Searching crystals of space group Cm that contain selenium for a chosen shear modulus

The target is a shear modulus of 18 GPa, with a tolerance of 1 GPa. There are 11 crystals of space group Cm that contain selenium to choose from. We calculate them one at a time, with Stillinger-Weber in LAMMPS. Before we start, let us look at what is known. Earlier calculations provide the volume per atom of each candidate. The table lists them.

| candidate | volume per atom (Å³) |
|---|---|
| Zn5Cd3Se3S5 | 22.72 |
| Zn3CdTeSe2S | 24.66 |
| ZnCd4Se3S2 | 25.44 |
| Zn4Hg4Se3S5 | 23.53 |
| ZnCd3Te2SeS | 28.53 |
| Zn5CdTeSe3S2 | 23.57 |
| Zn2Cd3HgSe6 | 26.02 |
| Cd7Te5SeS | 31.61 |
| Cd3Hg3Te5Se | 32.87 |
| ZnCdHg4Se6 | 27.11 |
| Cd2Hg2Te3Se | 32.29 |

We can use earlier results for crystals of space group Cm that contain selenium. In these, a larger volume per atom usually comes with a lower shear modulus. So the volume per atom helps us choose.

The first candidate is Zn2Cd3HgSe6. Its shear modulus comes out as 29 GPa. The value lies above the target. The next candidate should have a larger volume per atom. Cd2Hg2Te3Se has 32.29 Å³, and it gives 18 GPa. This crystal is the one we wanted. The search ends after two runs.